The task is to find, among 10 crystals that contain boron, a crystal whose maximum zone-centre phonon frequency without LO shift is 447 cm⁻¹ to within 20 cm⁻¹. Candidates are computed one by one with MACE-MPA-0 in MACE 0.3.16.

For reference, the table below lists the mean nearest-neighbour distance of every candidate, taken from earlier calculations.

| candidate | mean nearest-neighbour distance (Å) |
|---|---|
| Ta3Nb3B4C2 (P-3m1) | 2.28 |
| Al2GaB3As6 (P3m1) | 2.21 |
| AlBSbAs (Pmm2) | 2.26 |
| B6As3P2N (P3m1) | 1.93 |
| InBAsN (P3m1) | 1.86 |
| Ga2Ni6B (P-62m) | 2.26 |
| LaNdB4C4 (P4/m) | 1.78 |
| Ti3NbB4 (Pm) | 2.09 |
| InGeB4 (Pmmm) | 2.07 |
| FeCoB (Cm) | 2.11 |

In earlier results for crystals that contain boron, candidates with a larger mean nearest-neighbour distance have mostly had a lower maximum zone-centre phonon frequency without LO shift, which points the search in a useful direction.

We start with FeCoB, whose maximum zone-centre phonon frequency without LO shift comes out as 536 cm⁻¹. The result lies above the target. We therefore move to Al2GaB3As6, with a larger mean nearest-neighbour distance of 2.21 Å, and obtain 451 cm⁻¹. This result is within the tolerance of the target value, so the search stops, having needed two runs.